### Crystals of space group Cm: looking for a chosen Young's modulus

We look for a crystal with a Young's modulus of 438 GPa, give or take 9 GPa, among 11 crystals of space group Cm. The Young's modulus is computed for one candidate after another, with PET-MAD-S 1.6 in UPET.

From earlier calculations, the volume per atom is already known for every candidate:

| candidate | volume per atom (Å³) |
|---|---|
| Al3In2Sb2As3 | 27.63 |
| Zn4Te2SeS | 24.74 |
| Si7Pb9 | 31.41 |
| AlGaS3 | 19.09 |
| AlGa3Sb2As2 | 25.99 |
| Na2HgSiTeSe3 | 27.98 |
| Sc2Sn2Te5 | 31.81 |
| Be3Cd4Te6Se | 28.31 |
| ZrTa2Nb3N6 | 10.86 |
| In4SbAsP2 | 28.52 |
| TaNb2P3 | 15.90 |

In earlier results for crystals of space group Cm, the ones whose volume per atom is larger mostly have a Young's modulus that is lower, so the volume per atom is a useful guide here.

1. The search begins with Sc2Sn2Te5. Its Young's modulus is 58 GPa.
2. Below the target. ZrTa2Nb3N6 has a smaller volume per atom, 10.86 Å³, and gives 433 GPa.

That matches the target of 438 GPa, and the search ends after two runs.